Here we search 11 films that contain cadmium for a band gap of 1.17 eV within 0.09 eV. We run PBEsol calculations in VASP 6.6.1, one candidate after the other.

Before starting, it helps to look at what is already known. The mean nearest-neighbour distance of each candidate has been calculated before and is given below.

| candidate | crystal structure | film | mean nearest-neighbour distance (Å) |
|---|---|---|---|
| Mg2ZnCdO4(110) | P4mm | 8.8 Å | 2.09 |
| Cd3Au3Sn4Sb2(10-10) | – | 12 Å, Sb at the surface | 2.80 |
| CaLa2ScCd4(110) | – | 11 Å, Sc at the surface | 3.13 |
| Cd2PCl(11-20) | P3m1 | 6.4 Å | 2.48 |
| MgZnCdTe3(10-10) | P6_3mc | 3.9 Å | 2.65 |
| Cd2SeS(110) | P4/mmm | 11.1 Å | 2.69 |
| MgScCd6(0001) | – | 10 Å, Sc at the surface | 3.01 |
| Al4Cd(10-11) | R-3m | 10.0 Å | 2.75 |
| MgCdF4(100) | Cmmm | 10.4 Å | 2.03 |
| Cd5SeS4(100) | Imm2 | 6.2 Å | 2.49 |
| Cd4TeSeS2(010) | Cm | 4.3 Å | 2.50 |

The search is guided by a trend seen in earlier results for films that contain cadmium, where a larger mean nearest-neighbour distance mostly goes with a smaller band gap. The first candidate is CaLa2ScCd4(110), and its band gap comes out as 0.00 eV. That is too low, so we turn to a crystal with a smaller mean nearest-neighbour distance: Cd3Au3Sn4Sb2(10-10), with 2.80 Å. It gives 0.00 eV. We fell short, so next comes Cd2PCl(11-20), whose mean nearest-neighbour distance of 2.48 Å is smaller. Its result is 1.16 eV. This crystal is the one we were looking for, since its result lies within the tolerance of the target.